Using VASP with RPA@HF, the workflow calculates the cohesive energy of 8 crystals of two elements one by one until it finds a value of 4.0 eV/atom, within 0.1 eV/atom. Structural relaxation was carried out earlier with r2SCAN+D3(BJ), and the relaxed structures served as input for these calculations.

Already known for every candidate, the mean atomic mass is given in the following table.

<table>
<tr><th>candidate</th><th>mean atomic mass (u)</th></tr>
<tr><td>CO2 (rutile)</td><td>14.7</td></tr>
<tr><td>InS (R3m)</td><td>73.4</td></tr>
<tr><td>SO2 (Aea2)</td><td>21.4</td></tr>
<tr><td>SiS2 (CdI2 type)</td><td>30.7</td></tr>
<tr><td>InSe (R3m)</td><td>96.9</td></tr>
<tr><td>GeO2 (CdI2 type)</td><td>34.9</td></tr>
<tr><td>CS2 (rutile)</td><td>25.4</td></tr>
<tr><td>SiO2 (CdI2 type)</td><td>20.0</td></tr>
</table>

The choice is guided by earlier results for crystals of two elements, where the cohesive energy is mostly lower when the mean atomic mass is higher.

Starting the search, CO2 is calculated first and gives 5.2 eV/atom.

With the last result too high, GeO2 is chosen next for its higher mean atomic mass of 34.9 u. Its calculation gives 4.3 eV/atom.

Since the result lies above the target, a crystal with a higher mean atomic mass is taken next: InS, at 73.4 u, which gives 3.1 eV/atom.

No crystal found in the search reaches 4.0 eV/atom, and the workflow therefore closes after three runs. Following the rule used to choose candidates, and in light of the values already computed, the mean atomic mass of the wanted crystal is expected to lie between 34.9 u and 73.4 u. None of the untried candidates does, so the search ends with GeO2's 4.3 eV/atom as the closest result.